For Al2GaInS6 (R3), the biaxial strain in the (11-20) plane is to be found at which the minimum direct gap comes to 1.68 eV ± 0.03 eV. Each setting is calculated with LDA in VASP. Calculations are available only at the following settings: 0, +1.2, +2.4 and +3.6 %.

We begin at 0 %, which yields 1.86 eV.

The value obtained at the extreme setting used first is too high. This leaves only the settings on one side to be examined, beginning with +2.4 %, for which the calculation gives 1.48 eV.

Assuming a straight-line dependence through the last two runs, the target would be met at about +1.1 %. At +1.2 %, the nearest available setting, the result is 1.67 eV.

The result lies close enough to the target of 1.68 eV, and the search stops after three runs.